# Locating a target volume per atom within crystals that contain barium

The question is which of 10 crystals that contain barium has a volume per atom equal to 29.1 Å³ to within 0.6 Å³. Candidates are calculated one after another with PBEsol, using VASP. Each candidate is listed with its mean atomic mass, which does not need to be calculated.

| candidate | structure | mean atomic mass (u) |
|---|---|---|
| BaSrVGaO6 | F-43m | 44 |
| BaSnB2O6 | R-3 | 37 |
| BaCuF4 | Cmc2_1 | 46 |
| BaSn2PbSe6 | P4/mmm | 106 |
| Ba6GeO8 | Fm-3m | 68 |
| Ba4HfSnPb2O12 | I4/mmm | 73 |
| BaInBi | I4_1md | 154 |
| Ba3P2S8 | P-3m1 | 56 |
| BaMn2Si2 | I4/mmm | 61 |
| BaCaPd4As4 | I4/mmm | 90 |

Among crystals that contain barium, a higher mean atomic mass has mostly gone with a larger volume per atom in earlier results. The next candidate is chosen on this basis.

The first candidate is Ba3P2S8. Its volume per atom is 24.6 Å³.

Below target. Selecting a higher mean atomic mass: Ba4HfSnPb2O12, mean atomic mass 73 u, result 15.0 Å³.

Contrary to the guiding assumption, Ba4HfSnPb2O12 gives a value further from the target. Mean atomic mass alone does not account for the result. Further candidates are calculated. Since the value falls short of the target, the search moves to a higher mean atomic mass. BaInBi, at 154 u, gives 37.0 Å³.

Above target. Selecting a lower mean atomic mass: BaSn2PbSe6, mean atomic mass 106 u, result 28.8 Å³.

The value lies within the tolerance around the target of 29.1 Å³, so this crystal is the one sought.